Which of 11 crystals of space group Im-3m has a formation energy of -2.72 eV/atom, within 0.10 eV/atom? We calculated the formation energy one candidate at a time with PBE+U in VASP.

The table below lists the volume per atom of each candidate, as known from earlier calculations.

| candidate | volume per atom (Å³) |
|---|---|
| Gd4MgGa12 | 20.21 |
| Gd6Zn4Pd13 | 19.20 |
| KBa4V3O12 | 14.12 |
| Gd3Ga2Cu6 | 17.80 |
| Gd4Ga6Ir7 | 17.91 |
| Eu3Ga2Ni6 | 17.09 |
| Gd3Cd6Ag2 | 24.25 |
| Eu4Ga12Ni | 20.46 |
| Co3BiF12 | 16.45 |
| K4ZnNi3F12 | 13.60 |
| Gd3Al2Ni6 | 16.41 |

In earlier results for crystals of space group Im-3m, the formation energy was mostly higher where the volume per atom was larger. The search uses this as a guide.

Starting with Gd3Ga2Cu6, we obtain -0.31 eV/atom. This is too high, so we turned to a crystal with a smaller volume per atom: KBa4V3O12, whose volume per atom is 14.12 Å³, gives -2.67 eV/atom. This lies within the tolerance around the target of -2.72 eV/atom, so this crystal is the one sought, found after two runs.